Search among crystals that contain scandium for a crystal with a prescribed mean nearest-neighbour distance

The aim was to identify, among 14 crystals that contain scandium, a crystal whose mean nearest-neighbour distance is 1.9486 Å to within 0.0200 Å, with each candidate calculated in turn by LAK in VASP 6.6.1.

The mean atomic mass of each candidate, which was already known, is listed in the following table.

```
candidate,structure,mean atomic mass (u)
ScAlN2,R3m,24.99
ScHO2,Pa-3,19.49
ScTaPb2O6,Amm2,73.63
BaSrScBiO6,R3,57.49
ScIn3N4,P3m1,55.68
Sc2AlInO6,R3,32.77
YSc2In2N5,R3m,47.85
YSc2Ga2N5,R3m,38.83
Li2ScRhO4,P-3m1,28.22
ScNbB4,P6/mmm,30.18
Sc2InB2N5,R-3m,29.64
ScTaSn2O6,Fm-3m,55.93
MgScS2I,I-4m2,52.06
YSc2Al2N5,R3m,30.28
```

Earlier results for crystals that contain scandium show that those with a higher mean atomic mass mostly have a larger mean nearest-neighbour distance. This guides the choice among the candidates. The search starts with YSc2In2N5, which yields a mean nearest-neighbour distance of 2.3215 Å. As the result is too high, ScAlN2 was taken next because of its lower mean atomic mass, 24.99 u, and it gives 1.9562 Å. This crystal is therefore the one that was looked for, and the search ends after two runs.